Using PBE in VASP, I searched for the thickness of a film with (001) faces at which the mean nearest-neighbour distance of TiO2 (Pnma) equals 1.868 Å, within a tolerance of 0.001 Å. The calculations can only be carried out at 4.5, 9.1, 13.6 and 18.1 Å, so the answer is limited to these settings.

At 18.1 Å, the first calculation gave 1.852 Å. 9.1 Å was tried next, because the first run, made at the end of the range of settings, gave a value that was too low and left candidates on one side only. It gave 1.861 Å.

The direction was right, though the step was too small. A run further on, at 4.5 Å, gave 1.868 Å. As this is within the tolerance, no further runs were needed. The search took three runs in total.

Below is a table of all the runs mentioned, kept in their original order.

```json
[
  {"thickness (Å)": 18.1, "mean nearest-neighbour distance (Å)": 1.852},
  {"thickness (Å)": 9.1, "mean nearest-neighbour distance (Å)": 1.861},
  {"thickness (Å)": 4.5, "mean nearest-neighbour distance (Å)": 1.868}
]
```